**AlGa3In2As6 (C2): share of As replaced by P required for a target Young's modulus**

Calculations with PET-MAD-S 1.6+D3(BJ) in UPET serve to find the share of As replaced by P at which the Young's modulus of AlGa3In2As6 (C2) equals 106.51 GPa within 0.70 GPa. Calculations are available only at 16.7, 50, 83.3 and 100 %.

Starting at 16.7 %, the result is 91.94 GPa.

The first run, at the extreme end of the available settings, gives a value below the target, so only the settings on one side remain. The next is 50 %, which gives 97.89 GPa.

Drawn through the last two runs, a straight line meets the target at about 98 %. The next run is at 100 %, the nearest setting, and gives 106.82 GPa.

This is close enough to the target, and three runs suffice.